The question for CuInS2 (I-42d) is at which share of S replaced by Te its lattice parameter a reaches 6.21 Å, within 0.04 Å. We answer it with r2SCAN calculations in VASP. The setup allows runs at 0, 25, 50, 75 and 100 % only, and nothing in between.

The search begins at 75 %, with a result of 6.06 Å.

That is too low, and one run does not tell us which way to go, so we made a second run at 100 %. It gives 6.23 Å.

This result is inside the tolerance, so the search is complete.

For exactly 6.21 Å, interpolation between the runs gives a setting of about 97.1 %.